Using VASP with PBE+D3(BJ), we search for the share of P replaced by As at which the band gap of MgGeP2 (I-42d) equals 0.808 eV within 0.050 eV. Before these calculations, all structures were relaxed using PBE. The set of available settings is limited to 0, 25, 50, 75 and 100 %.

Starting at 50 %, we obtain 1.048 eV.

This is too high. With only one run it is not clear which way to go, so a second run is made at 100 %. It gives 0.541 eV.

A linear estimate from the last two runs puts the target at about 74 %. The nearest setting we can use is 75 %, giving 0.782 eV.

The target of 0.808 eV is met within the tolerance, and the search ends here.